## Finding the biaxial strain in the (100) plane at which Sn2Pb2TeSe2S (P4/mmm) reaches a set volume per atom

Question: which biaxial strain in the (100) plane gives Sn2Pb2TeSe2S (P4/mmm) a volume per atom of 28.32 Å³, within 0.04 Å³? It is answered by runs with PBEsol in the unnamed code. The setting must be one of -0.75, 0, +0.75 and +1.5 %, as no other runs are possible.

Starting at -0.75 %, the result is 27.79 Å³.

So far the result is too low, and stretching a crystal usually gives it more volume. This points to +0.75 % as the next setting. It gives 28.32 Å³.

Since this lies within the tolerance of the target value, no further runs are needed.